## Pressure needed for a given lattice parameter a of TaC (rock salt)

For TaC (rock salt), the pressure is adjusted until the lattice parameter a comes to 4.3794 Å, within 0.0030 Å. The lattice parameter a is calculated with PBEsol in the unnamed code. Runs are available only at 0, 5, 10 and 15 GPa.

The first run, at 0 GPa, gives 4.4401 Å. The last result was too high. The next setting was chosen on the side indicated by a known effect. That effect is that pressure usually shortens the lattice parameters. With 10 GPa, the value is 4.3996 Å. From a straight line through the last two runs, the target lies at about 15.0 GPa. At 15 GPa, the nearest setting, the result is 4.3811 Å. This is within the tolerance of the target, so the search stops.